Screening crystals that contain iridium by Fermi velocity

The search covers 13 crystals that contain iridium and seeks a Fermi velocity of 3.28 ×10⁵ m/s, within 0.10 ×10⁵ m/s. Each step is one TPSS calculation in VASP. The table lists the known mean atomic mass of each candidate.

| candidate | mean atomic mass (u) |
|---|---|
| YIr (CsCl type) | 140.56 |
| PtIrW2 (Pmm2) | 188.75 |
| TiVIrMo (F-43m) | 96.74 |
| TiCoNiIr (Pmmm) | 89.43 |
| TiIrWMo (F-43m) | 129.97 |
| CoNiIrW (Pmmm) | 123.42 |
| InIrBi (half-Heusler) | 172.01 |
| TiIr3 (Cu3Au type) | 156.13 |
| CoNiIrMo (Pmmm) | 101.45 |
| TaCo2Ir (P4/mmm) | 122.76 |
| InIrP (half-Heusler) | 112.67 |
| CsIrS2 (R-3m) | 97.31 |
| InIrAs (half-Heusler) | 127.32 |

Since earlier results for crystals that contain iridium mostly pair a higher mean atomic mass with a higher Fermi velocity, the search is guided by the mean atomic mass. First candidate: YIr, with 4.67 ×10⁵ m/s. The result is above the target. A lower mean atomic mass is needed, so TaCo2Ir (122.76 u) comes next and gives 3.24 ×10⁵ m/s. The search is over: this is the crystal sought. Total: two runs.